This search covers 14 crystals of space group P3m1 that contain nitrogen. The target is a formation energy of -0.523 eV/atom, with a tolerance of 0.050 eV/atom, and I calculate the candidates singly with PBE in VASP. I start from earlier calculations, which give the volume per atom for every candidate:

```
candidate	volume per atom (Å³)
HfWCN	11.307
Al3BN4	9.534
Ga2InN3	13.171
AlGaIn4N6	14.421
Y3Sc2InN6	13.367
HgSiSbN	22.269
TaV2WCN3	9.812
ZrHgSbN	27.017
Al7InN8	11.231
CdGeAsN	20.204
TaNb4CN4	11.048
ZrW3N4	12.704
Al6Sb4AsN	25.688
TaCr4CN4	8.761
```

I used a trend from earlier results for crystals of space group P3m1 that contain nitrogen. Those with a larger volume per atom mostly also have a higher formation energy.

Starting with Al6Sb4AsN, I get -0.093 eV/atom for the formation energy.

Above target, so the next candidate is HgSiSbN, with a smaller volume per atom of 22.269 Å³. It gives 0.374 eV/atom.

Against the rule of thumb, HgSiSbN took the result further from the target. The volume per atom is clearly not the only factor, and the search goes on. Since the result is too high, I moved to ZrW3N4, whose volume per atom is smaller at 12.704 Å³. The result is -0.278 eV/atom.

From a linear estimate over the last two runs, the volume per atom should be about 9.110 Å³. The closest remaining candidate is TaCr4CN4 at 8.761 Å³, which gives -0.493 eV/atom.

I therefore ended the search here, since this is the crystal I set out to find.